**Finding a crystal with a required mean nearest-neighbour distance among crystals of the WC type**

Our question is which of 11 crystals of the WC type has a mean nearest-neighbour distance equal to 2.077 Å, within a tolerance of 0.030 Å. We answer it by calculating one candidate at a time, with PBE+D3(BJ) in VASP. We already know the mean atomic mass of all candidates. It is listed below.

```
candidate,mean atomic mass (u)
BP,20.89
CdS,72.23
GaAg,88.80
InN,64.41
BiP,119.98
LuTe,151.28
SiC,20.05
GaN,41.87
InAg,111.34
CdSe,95.69
MoN,54.98
```

It helps to know a trend seen in earlier results for crystals of the WC type: a higher mean atomic mass usually comes with a larger mean nearest-neighbour distance. We rely on this trend when picking candidates.

1. Our starting candidate is CdSe, whose mean nearest-neighbour distance is found to be 2.866 Å.
2. The result exceeds the target. Following the rule of thumb, we move to a lower mean atomic mass and calculate SiC, whose mean atomic mass is 20.05 u. The result is 2.073 Å.

The result for SiC, 2.073 Å, is close enough to the target of 2.077 Å. In total, two runs were needed.